The task here is to find, among 16 crystals that contain selenium, a crystal whose maximum zone-centre phonon frequency without LO shift is 234.69 cm⁻¹ within 10.00 cm⁻¹. Each candidate is calculated in turn with PBEsol in the unnamed code. For each candidate, the volume per atom is already known from earlier calculations, and we list it below.

| candidate | volume per atom (Å³) |
|---|---|
| ZnHgSe2 (Cm) | 25.4 |
| CrNiSe2 (P-3m1) | 15.5 |
| Cd4Hg2Te3Se3 (P3m1) | 31.3 |
| MgZnCd2Se4 (Amm2) | 26.1 |
| SnPb3Se4 (C2/m) | 27.8 |
| Ba2Fe2H2Se2O (I4/mmm) | 18.0 |
| LiAsSe2 (C2/m) | 20.5 |
| Zn2Hg2TeSe2S (P3m1) | 25.9 |
| ZnHgSeS (R3m) | 23.8 |
| GeSn5Se6 (C2/m) | 25.5 |
| TaBiSe4 (Cmmm) | 27.5 |
| TaSbSe4 (Cmmm) | 26.3 |
| CaCu2SiSeS3 (Cm) | 19.9 |
| Sn2Pb3Se5 (R-3m) | 27.5 |
| Ca2MgSe3 (Cc) | 31.4 |
| Bi2SeO2 (I4/mmm) | 18.2 |

We know from earlier results that, within crystals that contain selenium, a larger volume per atom usually comes with a lower maximum zone-centre phonon frequency without LO shift, and we let this guide the choice.

The search opens with Bi2SeO2, which gives 431.49 cm⁻¹.

We are above the target, so a crystal with a larger volume per atom comes next. For ZnHgSeS, with 23.8 Å³, the value is 294.46 cm⁻¹.

If the value changed linearly with the volume per atom, the target would lie at about 26.2 Å³. Of the candidates still open, MgZnCd2Se4 (26.1 Å³) is the closest, and it gives 292.54 cm⁻¹.

Since the value is too high, we choose TaBiSe4, which has a larger volume per atom of 27.5 Å³. The calculation yields 233.02 cm⁻¹.

This value lies within the tolerance of the target, so this crystal is the one we were looking for.